The task is to find the strain along [001] under uniaxial stress that gives KIr4O8 (I4/m) a volume per atom of 12.630 Å³, to within 0.010 Å³. The runs use PBE in VASP 6.6.1. Calculations are available only at the following settings: -1, 0, +1 and +2 %.

A first calculation at +1 % yields 12.602 Å³. So far the result is too low. It is known that stretching a crystal usually gives it more volume. The search therefore continues with +2 % and obtains 12.650 Å³. Between the neighbouring settings +1 % and +2 % the result passes the target value of 12.630 Å³, but neither lies within the tolerance. The best available setting is +2 %, which gives 12.650 Å³. Interpolating linearly puts the target at about +1.6 %.